The question is which of 13 crystals of two elements comes within 9.0 GPa of a bulk modulus of 66.2 GPa. Calculations with r2SCAN in VASP 6.6.1 check one candidate at a time.

The table lists the volume per atom of every candidate, taken from earlier calculations.

```
candidate    structure  volume per atom (Å³)
BaH2              Pnma                  18.4
NbAs2             C2/m                  18.2
GeSn         rock salt                  23.6
Zr3Pd5          P4/mmm                  17.6
Si3C             P-4m2                  14.7
CaTl3       Cu3Au type                  28.1
BP         zinc blende                  11.6
SrSi2           P4_132                  23.4
FeNi            P4/mmm                  11.2
WMo               Cmme                  15.8
NbCo3       Cu3Au type                  11.8
HfCo         CsCl type                  15.8
HfW               Cmmm                  18.2
```

Earlier results for crystals of two elements show a trend: as the volume per atom grows, the bulk modulus mostly falls. This trend steers the choice of the next candidate. The first candidate is NbAs2, with a bulk modulus of 135.0 GPa. The result exceeds the target. We move to a larger volume per atom and pick SrSi2 (23.4 Å³), which gives 63.5 GPa. This is the crystal sought. The search takes two runs in all.